GeBiSbTe4 (single layer): share of Te replaced by Se needed for a given mean nearest-neighbour distance

At which share of Te replaced by Se does GeBiSbTe4 (single layer) have a mean nearest-neighbour distance of 3.0308 Å? Tolerance 0.0090 Å. Runs use PBE in GPAW 26.7.0. Settings are limited to 0, 25, 50, 75 and 100 %. Other values cannot be run.

First calculation at 25 % gives 2.9796 Å. Under the target. A second setting is needed, 75 %. Result is 2.8683 Å. By a straight line through the last two points, the target lies at about 2 %. The run at 0 %, the closest setting available, gives 3.0247 Å. This is within the tolerance of the target. The search ends.

Here are the runs in the order they were done.

```json
[
  {"share replaced (%)": 25, "mean nearest-neighbour distance (Å)": 2.9796},
  {"share replaced (%)": 75, "mean nearest-neighbour distance (Å)": 2.8683},
  {"share replaced (%)": 0, "mean nearest-neighbour distance (Å)": 3.0247}
]
```